# Searching among crystals of space group P4/mmm for a given formation energy

Calculations with PBE+D3(BJ) in the unnamed plane-wave code are used to find which of 9 crystals of space group P4/mmm has a formation energy of -1.8196 eV/atom, within 0.0600 eV/atom. They are made for one candidate at a time.

We begin from the volume per atom of the candidates, available from earlier calculations and listed below.

| candidate | volume per atom (Å³) |
|---|---|
| InAgO2 | 14.6 |
| CuI2 | 37.4 |
| ScAgO2 | 14.0 |
| CuScO2 | 10.4 |
| CuBr2 | 29.6 |
| AlAgO2 | 12.2 |
| GaAgO2 | 12.9 |
| AlCuO2 | 10.5 |
| CuCl2 | 25.1 |

The choice is guided by what earlier results show for crystals of space group P4/mmm: a larger volume per atom usually comes with a higher formation energy.

The first candidate is CuBr2, whose formation energy comes out as -0.1849 eV/atom.

This is too high, so the next candidate should have a smaller volume per atom: CuScO2, with a volume per atom of 10.4 Å³. It gives -1.8420 eV/atom.

This crystal is therefore the one we were looking for.